This search looks among 8 crystals of space group Fdd2 that contain tellurium for one whose band gap equals 0.53 eV, within 0.09 eV. Candidates are calculated one after the other with PBEsol in VASP 6.6.1. Before the search begins, the mean nearest-neighbour distance of each candidate is taken from earlier calculations and listed in the table that follows.

| candidate | mean nearest-neighbour distance (Å) |
|---|---|
| Cs2Te | 3.70 |
| V2Te2O9 | 1.79 |
| Ta2Te2O9 | 1.89 |
| BaTeF6 | 2.12 |
| Nb2Te2O9 | 1.87 |
| Ta2Te2Se9 | 2.51 |
| Ta2Te2S9 | 2.35 |
| NaBiTe2 | 3.03 |

Earlier results for crystals of space group Fdd2 that contain tellurium show that those with a larger mean nearest-neighbour distance mostly have a smaller band gap. The next candidate is chosen with this in mind.

Starting with Ta2Te2O9, the calculated band gap is 2.75 eV.

To bring the value down, the next candidate should have a larger mean nearest-neighbour distance. The choice is NaBiTe2, at 3.03 Å, which gives 0.57 eV.

That meets the target of 0.53 eV within the tolerance, and the search stops after two runs.